We have been determining, by calculation with PBEsol in VASP, which pressure gives Li2Mg2CO (R3m) a change in volume per atom of -5.12 % to within 0.20 %. The calculations could only be carried out at 1.5, 3, 4.5 and 6 GPa, so the answer has to be read from these settings.

We began at 1.5 GPa and obtained -1.85 %. After the first run, made at an extreme of the range, came out too high, the direction of the search was fixed, and the following run at 4.5 GPa produced -5.13 %. That is close enough to the target of -5.12 %, and no further runs were needed. The runs suggest, by interpolation, that the precise value of -5.12 % would be obtained at around 4.49 GPa.